**Finding the strain along [100] under uniaxial stress that gives Ru2Mo (C2/m) a chosen volume per atom**

Here the strain along [100] under uniaxial stress serves as the setting to be tuned. The goal is a volume per atom of 14.557 Å³ for Ru2Mo (C2/m), within 0.009 Å³, as calculated with PET-OMat-S in UPET. The available runs cover the settings 0, +1, +2 and +3 %. No other setting can be run.

A first calculation is made at +1 %. It yields 14.493 Å³.

The value obtained so far was too low. It is known that stretching a crystal usually gives it more volume. The next run therefore used +3 %, on the side this points to. It gave 14.615 Å³.

A straight line through the last two runs reaches the target at about +2.0 %. The nearest available setting is +2 %, which gives 14.553 Å³.

This result lies within the tolerance, so the search ends here.